### Search for a volume per atom target among crystals that contain zirconium

Among 9 crystals that contain zirconium, a crystal is sought whose volume per atom is 10.814 Å³ ± 0.300 Å³. Candidates are calculated one by one with PET-OMAD-S+D3(BJ) in UPET.

The mean atomic mass of each candidate is already known and is listed below.

```
candidate         structure  mean atomic mass (u)
ZrSiTe               P4/nmm                    82
Zr3N2O3              Cmc2_1                    44
BaZrO3     cubic perovskite                    55
ZrHf3O8                Amm2                    63
ZrTiO4                P-4m2                    34
ZrSiSe               P4/nmm                    66
Ba2ZrTiO6            P4/mmm                    51
ZrSi7C8                  Pm                    24
La2Zr2O7              Fd-3m                    52
```

For crystals that contain zirconium, earlier results indicate that the volume per atom is mostly larger where the mean atomic mass is higher. The search uses this as a guide.

The first candidate is ZrSiSe, with a volume per atom of 17.259 Å³.

Since the value lies above the target, ZrSi7C8 is chosen for its lower mean atomic mass of 24 u. It yields 10.836 Å³.

The tolerance is met, and this crystal is the one looked for. The search took two runs.